The aim is to find which of 11 crystals of space group Pm has a minimum direct gap of 1.925 eV, within 0.100 eV. The minimum direct gap is calculated for one candidate at a time with PBE in GPAW 26.7.0. The geometries were taken from earlier relaxations with PBEsol.

Each candidate is listed below with its known mean atomic mass.

| candidate | mean atomic mass (u) |
|---|---|
| Zr2TiPb3O9 | 66.39 |
| Zn3CdS4 | 54.60 |
| HfGeSn2O8 | 51.38 |
| Al4SeS3 | 35.38 |
| Si3Ge2SnN8 | 32.88 |
| Zn3CdO4 | 46.57 |
| Pb6Te2Se3S | 147.28 |
| Zn3CdSe4 | 78.05 |
| HfSi5N8 | 30.78 |
| Zn3CdTe4 | 102.37 |
| YAlGa2N4 | 38.92 |

The choice was guided by earlier results for crystals of space group Pm, in which a higher mean atomic mass mostly comes with a smaller minimum direct gap. The first candidate is Zn3CdSe4, with a minimum direct gap of 1.075 eV. The value is below the target, and Zn3CdO4, with a lower mean atomic mass of 46.57 u, is tried next. It gives 0.356 eV. The result for Zn3CdO4 moved away from the target, against the rule of thumb. The mean atomic mass therefore does not determine the result alone. Since the value is too low, the next candidate should have a lower mean atomic mass. HfSi5N8 (30.78 u) is chosen and gives 3.089 eV. A straight line through the last two results puts the target at a mean atomic mass of about 37.51 u. Of the crystals left, YAlGa2N4 comes nearest, at 38.92 u, and gives 1.890 eV. This is the crystal being searched for, and the search ends after four runs.